### Selecting among crystals of space group Cc by their minimum direct gaps

Which of 13 crystals of space group Cc reaches a minimum direct gap of 5.53 eV within 0.20 eV? I address this with LDA calculations in GPAW 26.7.0, one candidate after another. For the crystal structures, I relied on a prior relaxation performed with r2SCAN.

Below, the candidates are listed with their mean atomic mass, which is already known.

```json
[
  {"candidate": "Ca2MgSe3", "mean atomic mass (u)": 57},
  {"candidate": "GaIn2AsP2", "mean atomic mass (u)": 73},
  {"candidate": "Ca2MgTe3", "mean atomic mass (u)": 81},
  {"candidate": "Cu2SiSe3", "mean atomic mass (u)": 65},
  {"candidate": "AsNO", "mean atomic mass (u)": 35},
  {"candidate": "PNO", "mean atomic mass (u)": 20},
  {"candidate": "SiO2", "mean atomic mass (u)": 20},
  {"candidate": "Si5GeN8", "mean atomic mass (u)": 23},
  {"candidate": "Na4SnO3", "mean atomic mass (u)": 32},
  {"candidate": "Ga2Se3", "mean atomic mass (u)": 75},
  {"candidate": "Si3Ge3N8", "mean atomic mass (u)": 30},
  {"candidate": "SnSeS", "mean atomic mass (u)": 77},
  {"candidate": "Ca2MgS3", "mean atomic mass (u)": 33}
]
```

In earlier results for crystals of space group Cc, candidates with a higher mean atomic mass mostly showed a smaller minimum direct gap. I choose the next candidate accordingly.

1. The first candidate is Ca2MgTe3, for which I obtain 2.58 eV.
2. The value lies below the target, so I select AsNO, with a lower mean atomic mass of 35 u. I find 3.20 eV.
3. Too low. A crystal with a lower mean atomic mass comes next, namely PNO at 20 u, which gives 5.52 eV.

The value agrees with 5.53 eV within the tolerance, so this crystal is the answer to the search.